The task here is to find the pressure at which the minimum optical phonon frequency of CoSi2 (fluorite) comes to 345.62 cm⁻¹, within 0.80 cm⁻¹. We answer it by calculation with PBEsol in Quantum ESPRESSO. Only a discrete set of settings can be examined here, namely 0, 1.5, 3 and 4.5 GPa.

Starting at 3 GPa, we find 350.77 cm⁻¹. This is too high, and a single run does not tell us in which direction to move, so a second run is made at 1.5 GPa. It gives 345.70 cm⁻¹. With this result inside the tolerance, the search is complete. It took two runs.